A mean nearest-neighbour distance of 2.3281 Å, within 0.0009 Å, was sought for Zr3HfC4 (Pm-3m) by varying the strain along [111] under uniaxial stress. All runs were performed with PBEsol in GPAW 26.7.0. Calculations can be performed only at the following settings: -2, -1, 0, +1 and +2 %.

The first run, at -1 %, gave 2.3216 Å. Because stretching a crystal usually moves its atoms apart, a value that is too low indicates on which side the next setting should lie. Accordingly, 0 % was tried, with a result of 2.3258 Å.

According to a straight line through the two latest results, the target lies at about +0.5 %. At +1 %, the nearest possible setting, 2.3301 Å was obtained. The search ended without a suitable setting. The target of 2.3281 Å lies between the results for the neighbouring settings 0 % and +1 %, but neither is within the tolerance. The closer of the two is +1 %, with 2.3301 Å, and a straight line between the two results reaches the target at about +0.5 %.